### Finding the strain along the line at right angles to a shortest lattice vector under uniaxial stress that sets the effective hole mass of SnPHO3 (single layer)

We look for the strain along the line at right angles to a shortest lattice vector under uniaxial stress at which SnPHO3 (single layer) has an effective hole mass of 1.32 mₑ. A deviation of up to 0.01 mₑ is accepted. Each run is a PBEsol calculation with VASP 6.6.1. The list of possible settings is fixed: 0, +0.75, +1.5 and +2.25 %. Runs at other settings are not possible.

We start at +2.25 %. The result is 1.45 mₑ. The opening run used one end of the settings. Its value is above what we want. Only the settings on one side can help now. With +1.5 %, the result is 1.41 mₑ. A straight line through the last two runs reaches the target at about -0.19 %. The nearest available setting is 0 %, which gives 1.32 mₑ. This matches 1.32 mₑ within the tolerance. No further runs are needed.